Locating a target electron affinity within films with (11-20) faces that contain sulfur

Objective: identify which of 9 films with (11-20) faces that contain sulfur has an electron affinity of 4.300 eV, within 0.070 eV. The electron affinity is calculated for one candidate at a time with PBE in CP2K.

Values of band gap for all candidates are available from earlier calculations and are given in the table.

| candidate | crystal structure | film | band gap (eV) |
|---|---|---|---|
| ScCuS2(11-20) | P3m1 | 5.6 Å | 0.98 |
| LiNbS3(11-20) | R3c | 12.6 Å | 0.91 |
| In2CS(11-20) | R3m | 3.8 Å | 1.02 |
| ZnHgS2(11-20) | P3m1 | 7.9 Å | 1.55 |
| Zn2SeS(11-20) | R3m | 3.9 Å | 2.77 |
| CdZnS2(11-20) | R3m | 8.0 Å | 1.93 |
| Pb5TeS4(11-20) | R-3m | 8.6 Å | 1.26 |
| CrAuS2(11-20) | R-3m | 7.1 Å | 0.36 |
| Ga2S3(11-20) | R-3c | 12.4 Å | 1.20 |

Among films with (11-20) faces that contain sulfur, a larger band gap has mostly gone with a smaller electron affinity in earlier results. The next candidate is chosen on this basis.

1. The first candidate is LiNbS3(11-20). Its electron affinity is 5.282 eV.
2. Since the value exceeds the target, the search moves to a larger band gap. CdZnS2(11-20), at 1.93 eV, gives 4.122 eV.
3. Joining the last two results by a straight line gives a band gap of about 1.77 eV for the target. The closest candidate left is ZnHgS2(11-20), at 1.55 eV, which yields 4.322 eV.

The value lies within the tolerance around the target of 4.300 eV, so this crystal is the one sought.